## Progress on finding the biaxial strain in the (010) plane that gives Si3GeO8 (C2/m) the wanted density

For Si3GeO8 (C2/m) we set out to find the biaxial strain in the (010) plane at which its density reaches 4.601 g/cm³, within 0.008 g/cm³, by calculation with PBE in CP2K. Our runs are restricted to 0, +0.75, +1.5 and +2.25 %, which means any answer must come from among these points.

A first run at 0 % yielded 4.654 g/cm³.

The value obtained so far was too high, and since stretching a crystal usually lowers its density, the search moved to +0.75 %, which gave 4.604 g/cm³.

The result matches the target of 4.601 g/cm³ within the tolerance, and with two runs made the search was finished.